At which pressure does the lattice parameter c of MgSiN2 (I-42d) come to 7.98 Å, within 0.01 Å? This is answered with LAK in VASP 6.6.1. The calculations cover only the settings 0, 2.5, 5 and 7.5 GPa.

At 0 GPa, the first run gives 8.08 Å.

The result so far is too high. Since pressure usually shortens the lattice parameters, the next setting is 5 GPa. It gives 7.99 Å. With this, the target is reached. Two runs were needed in total.